## Finding the biaxial strain in the (0001) plane at which Sc4GeTe7 (P-3m1) reaches a chosen effective electron mass

The aim here is to find the biaxial strain in the (0001) plane at which the effective electron mass of Sc4GeTe7 (P-3m1) reaches 0.709 mₑ, within 0.007 mₑ. This is done with calculations using LAK in VASP. A separate method, rev-vdW-DF2, was used to relax the crystal structures before these calculations were made. It should be kept in mind that runs are possible only at -1.6, -0.8, 0, +0.8 and +1.6 %.

A first run is made at -1.6 %, and it gives 0.606 mₑ.

Since the first result was too low and it came from the setting at the very end of the range, the search had to move in the only direction left. This led to -0.8 %, which gave 0.632 mₑ.

Following a straight line through the last two points, the target should be reached at about +1.57 %. At +1.6 %, the closest setting available, the result is 0.725 mₑ.

Since the target falls between the values at -0.8 % and +1.6 %, a run is made at +0.8 %, which lies in between. This gives 0.691 mₑ.

Between +0.8 % and +1.6 % there are no further settings to try, and the target of 0.709 mₑ lies between their results without either being within the tolerance. The closest result is 0.725 mₑ, obtained with +1.6 %. A straight line between the two points crosses the target at about +1.22 %.

The following table gathers every run from this section, listed in the order they were made.

| strain (%) | electron mass (mₑ) |
|---|---|
| -1.6 | 0.606 |
| -0.8 | 0.632 |
| 1.6 | 0.725 |
| 0.8 | 0.691 |